The task is to find the biaxial strain in the (11-20) plane at which GaAs (wurtzite) has a density of 5.51 g/cm³, within 0.02 g/cm³. The calculations use PBEsol in VASP. Runs are possible only at -3, -1.5, 0, +1.5 and +3 %.

At 0 %, the first calculation gives 5.30 g/cm³.
So far the value is too low. It is known that stretching a crystal usually lowers its density. This points to -3 % as the next setting. The result is 5.52 g/cm³.
This is within the tolerance. The search ends.
Interpolated between the runs, the setting for exactly 5.51 g/cm³ is about -2.86 %.